## Tuning the band gap of Al3SbAs2 (P3m1) by shear strain between [11-20] and [1-100]

At what shear strain between [11-20] and [1-100] does the band gap of Al3SbAs2 (P3m1) reach 0.48 eV, within 0.01 eV? Calculations with PBEsol in VASP 6.6.1 were used to find out. Bear in mind that we can only look at 0, +1.5, +3 and +4.5 %, since those are the settings for which runs can be done here.

A first calculation at 0 % yields 0.65 eV. The first run sat at one end of the available settings and its value came out too high. That leaves only the settings on one side, so the next run uses +1.5 %, which gives 0.57 eV.

A straight line through the last two runs reaches the target at about +3.2 %. The nearest available setting is +3 %, which gives 0.47 eV. This is within the tolerance of the target, so the search stops here after three runs.